Finding the biaxial strain in the (110) plane that gives MnSe (I-4m2) a chosen density

This part searches for a value of the biaxial strain in the (110) plane that brings the density of MnSe (I-4m2) to 5.133 g/cm³. Results within 0.005 g/cm³ count as a match. The method is LDA, and the program is VASP 6.6.1. The set of possible settings is -2, -1, 0, +1 and +2 %, and no others can be run.

I started at 0 %. This gives 5.175 g/cm³. So far the result is too high. Since stretching a crystal usually lowers its density, the next setting should be +1 %. The run with +1 % gives 5.153 g/cm³.

A straight line through the last two runs reaches the target at about +1.9 %. The nearest available setting is +2 %. It gives 5.134 g/cm³. This is within the tolerance. The search is complete.